Sc2GaInO6 (R3): which biaxial strain in the (0001) plane gives a density of 5.31 g/cm³, to within 0.01 g/cm³? Calculations with r2SCAN in VASP 6.6.1 should answer this. Calculations are limited to the settings 0, +0.5, +1 and +1.5 %.

At 0 % the result is 5.34 g/cm³. +0.5 % next, because the value is too high and stretching a crystal usually lowers its density. Result: 5.31 g/cm³. Inside the tolerance, so search finished. Total: two runs.